The task was to identify, among 10 crystals of four elements, a crystal with a formation energy of -3.365 eV/atom ± 0.100 eV/atom. I calculated candidates one by one using r2SCAN in VASP.

For each candidate, the mean nearest-neighbour distance from earlier calculations is as follows.

| candidate | mean nearest-neighbour distance (Å) |
|---|---|
| BaTi2SnO6 (Amm2) | 1.99 |
| Al3Ga2As3P2 (R3m) | 2.40 |
| Cd4Hg2Se3S3 (P-3m1) | 2.78 |
| SrHfSi3O9 (P-6c2) | 1.72 |
| Ca2SnPBr3 (P4/mmm) | 2.94 |
| La2ScAlSe6 (Fm-3m) | 2.67 |
| Sr3HfTa2O9 (Cmmm) | 2.19 |
| ScAl2InN4 (Pm) | 1.94 |
| Hf8Al4CN3 (P-3m1) | 2.41 |
| CaZr2PbO6 (Pmm2) | 2.11 |

Earlier results for crystals of four elements link the two properties: a larger mean nearest-neighbour distance mostly means a higher formation energy. I pick the candidate accordingly.

1. My first calculation was for CaZr2PbO6. It gave -3.136 eV/atom.
2. Since the value exceeds the target, I took ScAl2InN4, whose mean nearest-neighbour distance is smaller at 1.94 Å. The result was -1.285 eV/atom.
3. For ScAl2InN4 the value moved the wrong way, so the mean nearest-neighbour distance is only a rough guide. The search continued. To bring the value down, I picked SrHfSi3O9, with a smaller mean nearest-neighbour distance (1.72 Å), and got -3.349 eV/atom.

For SrHfSi3O9 I obtained -3.349 eV/atom, which meets the target. In total I needed three runs.